The band gap of crystals that contain germanium: a targeted screening

Among 9 crystals that contain germanium, we seek one whose band gap equals 6.191 eV within 0.200 eV, evaluating the candidates one after another with HSE06@PBE in GPAW. All structures had previously been relaxed with r2SCAN, a different method from the one used for the properties.

For each candidate, the mean atomic mass is already available, as shown in the following table.

```
candidate       structure  mean atomic mass (u)
Mg2SiGeSn2O10          Cm                  34.2
Ge3SnTe4               Cm                 105.9
GeSn3O8              Immm                  46.4
SiGeO4               P312                  27.5
GeSeS          I2_12_12_1                  61.2
K3AuSi3Ge          Pmn2_1                  58.9
SiGeO4            P-42_1m                  27.5
ZnGePbSe4             I-4                  94.4
HfSi3Ge2N8             C2                  37.1
```

For crystals that contain germanium, earlier results indicate that the band gap is mostly smaller where the mean atomic mass is higher, and the search made use of this.

1. The first calculation, for Ge3SnTe4, yields 0.726 eV.
2. The result is below the target, so SiGeO4 (P312), with a lower mean atomic mass of 27.5 u, is calculated next and gives 6.264 eV.

This is the crystal that was sought, and the search ends here.